In this part I wanted to find out which of 17 crystals that contain cobalt has a formation energy of −0.308 eV/atom, within 0.040 eV/atom. I calculated the formation energy for one candidate at a time with RPA@r2SCAN in VASP 6.6.1. Before these calculations, I had relaxed the crystal structures with r2SCAN.

The candidates and their known mean atomic mass are given in the following table.

```
candidate            mean atomic mass (u)
CoPd2W2Si4 (P3m1)                   83.53
AlCo2Ge2 (P-3m1)                    58.02
CoGe2 (rutile)                      68.06
Nb3Co2Cu (P4/mmm)                   76.69
Ti3Co2Cu (P4/mmm)                   54.17
CoCuAgSn (Pmmm)                     87.26
CoPdO2 (R-3m)                       49.34
TiCo2Si2 (I4/mmm)                   44.38
CoSiGe (P4/nmm)                     53.22
TiCo2 (cubic Laves)                 55.24
VCo2Si2 (I4/mmm)                    45.00
Al4Co2AgRu (I4/mmm)                 54.34
TaCo2Cu (P4/mmm)                    90.59
TiCoSiGe (Pmn2_1)                   51.88
CoPtO2 (R-3m)                       71.50
TaCo2Ru (P4/mmm)                    99.97
Al4Co2RhRu (I4/mmm)                 53.72
```

My choice was guided by a trend in earlier results for crystals that contain cobalt: those with a higher mean atomic mass mostly also have a higher formation energy.

I started with CoGe2, which gave 0.068 eV/atom. To bring the result down, I went to CoPdO2, which has a lower mean atomic mass (49.34 u). Its result was −0.957 eV/atom. A straight line through the last two results puts the target at a mean atomic mass of about 61.19 u. Of the candidates left, AlCo2Ge2 (58.02 u) comes nearest, and it gave −0.206 eV/atom. From a linear estimate based on the last two results, the target should lie near a mean atomic mass of 56.84 u. The closest remaining candidate was TiCo2, at 55.24 u, which gave −0.212 eV/atom. Because the result was too high, I looked for a lower mean atomic mass and chose TiCoSiGe at 51.88 u. I got −0.306 eV/atom. So this is the crystal I was searching for, and I stopped at this point.